Target for this search: a band gap of 3.1 eV, within 0.2 eV, among 11 crystals of four elements. The candidates are calculated one by one with PBE in CP2K. Structural relaxation was carried out separately, with r2SCAN, before the present calculations.

The mean atomic mass of each candidate, known beforehand, is given in the table below.

```
candidate           mean atomic mass (u)
NaLaHf2O6 (Imm2)                    61.5
Ba3ZrTi2S9 (P4mm)                   59.2
WMoS3O (Amm2)                       65.3
TaNbAl2O8 (Pnc2)                    38.0
TaW5CN5 (P3m1)                      98.5
La3Y3Nb2O14 (Pm)                    49.7
YScSi2O7 (C2/c)                     27.5
Hg3SnTe2Se2 (Pmmm)                 141.7
Ta3NbAl4O16 (Immm)                  41.7
SrZr2PbO6 (I-42m)                   57.3
Al5In2As6P (Cm)                     60.4
```

The choice is guided by a trend seen in earlier results for crystals of four elements: where the mean atomic mass is higher, the band gap is mostly smaller.

1. For YScSi2O7, the first candidate, the calculation gave 4.4 eV.
2. The result exceeds the target. The next candidate is therefore La3Y3Nb2O14, whose mean atomic mass is higher at 49.7 u. Its result was 3.0 eV.

The result matches the target of 3.1 eV, so this is the crystal that was looked for. The search took two runs.